Here we search 10 crystals of space group R3m that contain sulfur for a band gap of 0.95 eV, allowing 0.10 eV either way. Every calculation is an HSEsol run in VASP 6.6.1, made for one candidate before moving on. It should be borne in mind that the atomic positions and cell shapes come from a prior relaxation with PBEsol.

We start from the following table, which gives the known mean atomic mass of each candidate.

```json
[
  {"candidate": "CrCuS2", "mean atomic mass (u)": 44.92},
  {"candidate": "TiSn3Te4S4", "mean atomic mass (u)": 86.89},
  {"candidate": "MgZn2S3", "mean atomic mass (u)": 41.87},
  {"candidate": "InSbTe2S", "mean atomic mass (u)": 104.77},
  {"candidate": "ZnHgS2", "mean atomic mass (u)": 82.52},
  {"candidate": "ZnCd3SeS3", "mean atomic mass (u)": 72.22},
  {"candidate": "ZnS", "mean atomic mass (u)": 48.72},
  {"candidate": "Cd2TeS", "mean atomic mass (u)": 96.12},
  {"candidate": "Zn3SeS2", "mean atomic mass (u)": 56.54},
  {"candidate": "YInSeS", "mean atomic mass (u)": 78.69}
]
```

Among crystals of space group R3m that contain sulfur, a higher mean atomic mass has mostly gone with a smaller band gap in earlier results, and this guides which candidate to try.

The first candidate is InSbTe2S, whose band gap comes out at 0.00 eV.

The target has not been reached, and so the next choice is ZnHgS2, with a lower mean atomic mass (82.52 u). This gives 1.35 eV.

Drawing a straight line through the two most recent results, we expect the target near a mean atomic mass of 89.11 u. The closest remaining candidate is TiSn3Te4S4, at 86.89 u, which yields 0.00 eV.

Taking the results so far together with the rule that has guided the search, the crystal we are looking for should have a mean atomic mass between 82.52 u and 86.89 u. None of the candidates not yet tried falls within that range, so the search ends here. The closest result was that of ZnHgS2, at 1.35 eV.